Among 10 crystals that contain gallium, a crystal with a maximum zone-centre phonon frequency without LO shift of 238 cm⁻¹, within 20 cm⁻¹, is sought. Each maximum zone-centre phonon frequency without LO shift comes from a CHGNet 0.3.0+D3(BJ) calculation in the chgnet package, done one candidate after another. The table below lists the mean nearest-neighbour distance of each candidate, taken from earlier calculations.

| candidate | structure | mean nearest-neighbour distance (Å) |
|---|---|---|
| GaP | zinc blende | 2.3564 |
| Al2GaAsP2 | Imm2 | 2.3636 |
| GaSe | P-6m2 | 2.4454 |
| GaAs | zinc blende | 2.4406 |
| GaSb | zinc blende | 2.6394 |
| Ga3As2N | I-4m2 | 2.2359 |
| Al2GaN3 | P3m1 | 1.8973 |
| GaTe | P-6m2 | 2.5467 |
| Sc3Ga3WO12 | R3 | 1.9519 |
| GaCuSe2 | I-42d | 2.3967 |

Among crystals that contain gallium, a larger mean nearest-neighbour distance has mostly gone with a lower maximum zone-centre phonon frequency without LO shift in earlier results. The search uses this as a guide. For the first candidate, GaCuSe2, the result is 199 cm⁻¹. GaP follows, as its mean nearest-neighbour distance of 2.3564 Å is smaller and the last result was too low. The result is 242 cm⁻¹. The search is complete, since this crystal's result is within the tolerance.